A search over biaxial strain in the (0001) plane for the wanted mean nearest-neighbour distance of Hf4WC5 (R-3m)

Which biaxial strain in the (0001) plane brings the mean nearest-neighbour distance of Hf4WC5 (R-3m) to 2.2604 Å? We accept anything within 0.0010 Å. To find out, we run PBEsol in the unnamed code. The catch is that runs exist for -1, -0.5, 0, +0.5 and +1 % and for nothing in between.

We start at +1 %. The result is 2.2709 Å.

The value came out too high. What we know is that stretching a crystal usually moves its atoms apart. So 0 % is the sensible next step. It gives 2.2598 Å. This meets the target 2.2604 Å within the tolerance. No more runs are needed.